We want to find the pressure at which W4Te3S5 (Pm) has a lattice parameter c of 12.56 Å, to within 0.02 Å, using SevenNet-0+D3(BJ) in SevenNet 0.13.0. The calculations can only be carried out at 0, 1, 2, 3 and 4 GPa, so the answer has to come from among these settings.

The search begins at 0 GPa, where the value is 13.18 Å. Our current value is too high. Physics points the way here: pressure usually shortens the lattice parameters. Following that, we moved to 2 GPa and obtained 12.76 Å.

From a straight line through the previous two points, the target should lie at roughly 3.0 GPa. Running at the nearest setting, 3 GPa, gives 12.63 Å. Drawing a straight line through the last two results puts the target near 3.5 GPa, so we run at 4 GPa, the closest setting available, and get 12.52 Å. The search ends without a setting that meets the tolerance. The target of 12.56 Å lies between the results for the neighbouring settings 3 GPa and 4 GPa, but neither comes close enough. The nearer of the two is 4 GPa, with 12.52 Å, and a straight line between the two results reaches the target at about 3.6 GPa.